**Locating a required density among crystals that contain niobium**

Calculations with PBE in the unnamed code are used to find which of 8 crystals that contain niobium has a density of 3.6 g/cm³ to within 0.2 g/cm³, treating one candidate at a time.

The following table lists the candidates with their previously known mean atomic mass.

```
candidate   structure  mean atomic mass (u)
NbAs             P3m1                  83.9
KNbC           P4/mmm                  48.0
Ti2NbC3        P6/mmm                  37.4
RbNbP2          P-3m1                  60.1
BaNb3      Cu3Au type                 104.0
Nb3CdB          Pm-3m                  80.4
NbGaSe3        P6/mmm                  79.9
Nb3Sn           Pm-3n                  99.4
```

The choice of the next candidate is guided by earlier results for crystals that contain niobium, in which a higher mean atomic mass is mostly accompanied by a higher density.

For NbAs, the first candidate, the result is 6.8 g/cm³. The result lies above the target. Moving to a lower mean atomic mass, the next candidate is KNbC (48.0 u), which gives 3.1 g/cm³. Joining the last two results by a straight line places the target near a mean atomic mass of 52.9 u. Among the candidates left, RbNbP2 (60.1 u) is the closest, and its calculation yields 4.3 g/cm³. After three runs, the search ends without a crystal at the target of 3.6 g/cm³. The results obtained and the search rule place the expected mean atomic mass between 48.0 u and 60.1 u, but no candidate that remains untested lies in that range. The nearest value was recorded for KNbC, at 3.1 g/cm³.